# The minimum direct gap of Sc2AlInN4 (Imma) as a function of the pressure

Calculations with PBEsol in GPAW are used to find a pressure for Sc2AlInN4 (Imma). At that setting, the minimum direct gap should equal 0.894 eV within 0.006 eV. Only the settings 0, 3, 6 and 9 GPa can be computed. Values between them are not available.

The search starts at 0 GPa, which gives 0.930 eV. The value from the first run is too high. That run used the outermost setting, so nothing lies further in that direction. We therefore turn to 3 GPa, and obtain 0.893 eV.

This is within the tolerance. No further run is needed. An interpolation between the runs places the exact value of 0.894 eV at about 2.92 GPa.